One of 12 crystals that contain germanium is to be found whose minimum direct gap is 4.0 eV, to within 0.1 eV. r2SCAN calculations in the unnamed code treat one candidate at a time.

Table: mean nearest-neighbour distance for each candidate, from earlier calculations.

```
candidate              mean nearest-neighbour distance (Å)
HfGeO4 (C2/m)                                         1.83
SiGePb2O8 (Cmm2)                                      1.89
Si3Ge3N8 (Cc)                                         1.75
ZnGeAs2 (I-42d)                                       2.45
GeBi2Te3Se (Imm2)                                     2.81
Hf4SiGeSn2O16 (P-4m2)                                 1.86
SiGeSn2O8 (P2)                                        1.85
Si7Ge (Pmm2)                                          2.36
TiSiGeSnO8 (Imm2)                                     1.85
ScGeSe2I (I-4m2)                                      2.69
SiGe7 (Pmn2_1)                                        2.43
GeSnO4 (P-6m2)                                        1.77
```

Since earlier results for crystals that contain germanium mostly pair a larger mean nearest-neighbour distance with a smaller minimum direct gap, the search is guided by the mean nearest-neighbour distance.

The search starts with SiGeSn2O8, which gives 2.9 eV.

Since the value is too low, the next candidate has a smaller mean nearest-neighbour distance: Si3Ge3N8, with 1.75 Å. Result: 4.0 eV.

This is the crystal sought, and the search stops here after two runs.